The task: among 13 crystals of four elements, find one with an effective electron mass of 0.14 mₑ, within 0.02 mₑ. Each candidate takes a PBEsol calculation in VASP, run one after another. The structures themselves were relaxed with PBE, not with the method used for the values.

From earlier calculations we already know the band gap for each candidate:

| candidate | structure | band gap (eV) |
|---|---|---|
| ZnCdGeO4 | Pmma | 0.544 |
| Lu2ScInN4 | R3m | 0.845 |
| CsCdIF2 | Pmmm | 2.048 |
| Mg2GeSnO6 | R3 | 2.899 |
| Al3GaB2N6 | Cm | 3.897 |
| Si2SnCO8 | Cmmm | 1.896 |
| K2TaAsO6 | Fm-3m | 1.617 |
| ZnCdSnO4 | Pmma | 0.314 |
| Mg6Te2SeS3 | P31m | 1.827 |
| Mg2SiGeO6 | R3 | 4.338 |
| SrCaTi2O6 | Pmm2 | 1.974 |
| NaZr2HO5 | Cm | 2.826 |
| Zr2HfGeO8 | Imm2 | 2.030 |

In earlier results for crystals of four elements, the effective electron mass mostly rises with the band gap, so a larger band gap points to a larger effective electron mass. This guides our choice.

Starting with Al3GaB2N6, we get an effective electron mass of 0.42 mₑ.

This lies above the target. A crystal with a smaller band gap comes next, namely Mg2GeSnO6 (2.899 eV), and the result is 0.29 mₑ.

A linear estimate from the last two results points to a band gap near 1.747 eV. The closest remaining candidate is Mg6Te2SeS3, at 1.827 eV, which gives 0.23 mₑ.

That is too high, so the next crystal should have a smaller band gap: K2TaAsO6, with 1.617 eV. It gives 0.35 mₑ.

Against the rule of thumb, K2TaAsO6 took us away from the target. The band gap alone does not decide the result, so the search goes on. To come down, we choose Lu2ScInN4, whose band gap is smaller, at 0.845 eV. Its result is 0.37 mₑ.

This is a step in the wrong direction: Lu2ScInN4 breaks the rule of thumb. More than band gap matters here, and we keep looking. Since the value is too high, the next candidate has a smaller band gap: ZnCdSnO4 with 0.314 eV, giving 0.14 mₑ.

That is close enough to the target of 0.14 mₑ, so this crystal is the answer.